Using VASP with PBEsol, we search for the share of Si replaced by As at which the density of states near the Fermi level of TaNbSi2 (Pmm2) comes to 0.491 states/eV per atom within 0.004 states/eV per atom. Runs are only possible at the following settings: 0, 6.25, 12.5 and 25 %.

At 6.25 %, the starting point, the result is 0.440 states/eV per atom. This is too low, and a single run does not show which way to go, so a second run follows at 12.5 %. It gives 0.453 states/eV per atom. A linear estimate through the two most recent results points to about 30.8 %. At 25 %, the nearest setting available, we get 0.492 states/eV per atom. That is within the tolerance, so the search stops here.